Adjustment of pressure to reach the required mean nearest-neighbour distance of SnGeSiC (Cm)

Calculations with r2SCAN in VASP were run to find the pressure that brought the mean nearest-neighbour distance of SnGeSiC (Cm) to 2.070 Å within 0.003 Å. No runs could be made outside the settings 0, 5, 10 and 20 GPa.

Run one was done at 10 GPa and gave 2.049 Å.

The last result was too low. The next setting, 0 GPa, was chosen on the side indicated by the fact that pressure usually brings the atoms closer together. It gave 2.089 Å.

By linear estimate from the two latest runs, the target lay near 4.8 GPa. The next run used 5 GPa and gave 2.070 Å.

The tolerance was met, and the search ended here.